This search covers 11 crystals of space group P-1. The target is a band gap of 3.691 eV, within 0.200 eV, and each candidate gets its own PBEsol run in GPAW 26.7.0. Here is the formation energy of each candidate, taken from earlier calculations.

| candidate | formation energy (eV/atom) |
|---|---|
| ZrHf3O8 | -3.56 |
| TaNb2WO8 | -2.45 |
| TaVSe5 | -0.51 |
| TaVO5 | -2.52 |
| WSe3 | -0.07 |
| ZnH2SO5 | -1.39 |
| Fe2SbAsS2 | -0.53 |
| ZrHfSn2O8 | -2.60 |
| Ca2MgP2H4O10 | -2.32 |
| HfPt8Mo | -0.50 |
| TaVS5 | -0.75 |

Earlier results show a trend for crystals of space group P-1. A higher formation energy usually comes with a smaller band gap. We choose candidates with this in mind.

1. For TaVSe5, the first candidate, the band gap is 0.000 eV.
2. The value is below the target. We move to a lower formation energy and try TaVO5 (-2.52 eV/atom), which gives 1.665 eV.
3. Since the result is too low, the next candidate has a lower formation energy: ZrHf3O8, at -3.56 eV/atom, giving 3.806 eV.

That matches 3.691 eV. The search ends after three runs.